### Candidates for a target defect formation energy among tin vacancies

Sought: a crystal, out of 14 tin vacancies, whose defect formation energy is within 0.40 eV of 3.49 eV. Method: PET-OMat-S+D3(BJ). Program: UPET. One candidate per run. Earlier calculations give the following values of the maximum shift of a host atom for the candidates.

```
candidate    crystal structure                                                                  defect  max. shift of a host atom (Å)
HfSn3S8                     Cm                              Sn vacancy (site 2 of 3), cell of 23 atoms                            1.9
NaSnSb                  P6_3mc                                            Sn vacancy, cell of 23 atoms                            0.6
InCuSn2P4                  I-4                              Sn vacancy (site 1 of 2), cell of 31 atoms                            0.4
PtSnS4                    P2/m                                            Sn vacancy, cell of 23 atoms                            0.6
Mg2SiSnN4                  I-4                                            Sn vacancy, cell of 31 atoms                            0.2
Ge5Sn3                    P3m1                              Sn vacancy (site 1 of 3), cell of 31 atoms                            0.6
HfSn3O8                   C222                              Sn vacancy (site 2 of 2), cell of 35 atoms                            0.4
Ba3ZrSn2O9               P-3m1                                            Sn vacancy, cell of 44 atoms                            0.2
Si2SnC3                     Cm                              Sn vacancy (site 2 of 2), cell of 23 atoms                            0.2
CdSnCl6                      –                                     Sn vacancy, sheet, cell of 31 atoms                            0.5
Zn2GeSnO6                   R3                                            Sn vacancy, cell of 39 atoms                            0.5
SnS2                 CdI2 type  Sn vacancy, −1.2% biaxial strain in the (0001) plane, cell of 26 atoms                            0.8
CuAgHgSnTe4                I-4                                            Sn vacancy, cell of 31 atoms                            0.5
SnO2                  P4_2/mnm                                            Sn vacancy, cell of 23 atoms                            0.1
```

In earlier results for tin vacancies, maximum shift of a host atom and defect formation energy mostly move in opposite directions, with a larger maximum shift of a host atom corresponding to a lower defect formation energy. Candidates are chosen accordingly.

The first candidate is the Sn vacancy in Ge5Sn3. Its defect formation energy comes out as 1.92 eV.

Too low. Moving to a smaller maximum shift of a host atom, the Sn vacancy in InCuSn2P4 (0.4 Å) is calculated next and gives 3.58 eV.

With a deviation from 3.49 eV inside the tolerance, this crystal is the one sought.